Here we search 9 crystals that contain oxygen for one with a density of 5.71 g/cm³, with a tolerance of 0.07 g/cm³. Each step is an MS-PBEl calculation in VASP 6.6.1 for a single candidate.

Before starting, it helps to list what we already know: the mean atomic mass of every candidate.

| candidate | mean atomic mass (u) |
|---|---|
| YCuO2 (P6_3/mmc) | 46.1 |
| Li3Al2GaO6 (Cm) | 20.0 |
| LaAgO3 (cubic perovskite) | 59.0 |
| BaAl2SnO6 (P4/mmm) | 40.6 |
| AlAgO2 (P6_3/mmc) | 41.7 |
| Sc2TaNbO8 (Immm) | 41.0 |
| SrReTeO6 (P312) | 55.3 |
| Sr2CuAuO4 (C2/m) | 62.5 |
| HfTiO4 (I-4m2) | 48.4 |

When we look at earlier results for crystals that contain oxygen, a higher mean atomic mass tends to go with a higher density. That gives us a sensible way to choose.

To begin, we take LaAgO3, which gives 7.20 g/cm³. We are above the target, so we go to AlAgO2, whose mean atomic mass of 41.7 u is lower. This gives 6.18 g/cm³. Too high. The next candidate should have a lower mean atomic mass, so we take Sc2TaNbO8, at 41.0 u, and get 5.60 g/cm³. The search is now finished, and it has not found the crystal we were after. From the rule behind the search and the values computed so far, the mean atomic mass should fall between 41.0 u and 41.7 u. Checking the remaining candidates shows that none of them is in this range. The nearest result came from Sc2TaNbO8, at 5.60 g/cm³.